YSc2Al2N5 (R3m): finding the biaxial strain in the (0001) plane that gives the wanted mean nearest-neighbour distance

I want to know at which biaxial strain in the (0001) plane the mean nearest-neighbour distance of YSc2Al2N5 (R3m) reaches 2.1666 Å, within 0.0020 Å. I answer this with PBEsol calculations in VASP 6.6.1. The available runs cover -3, -2, -1 and 0 % and nothing in between.

The run at 0 % comes out at 2.1781 Å. With the value too high, I used what is known from physics: stretching a crystal usually moves its atoms apart. That pointed me to −2 %, and the run gave 2.1538 Å. The linear estimate from the last two points is −0.9 %. I take −1 % as the nearest available setting. It gives 2.1659 Å. That is close enough, so no further runs were needed.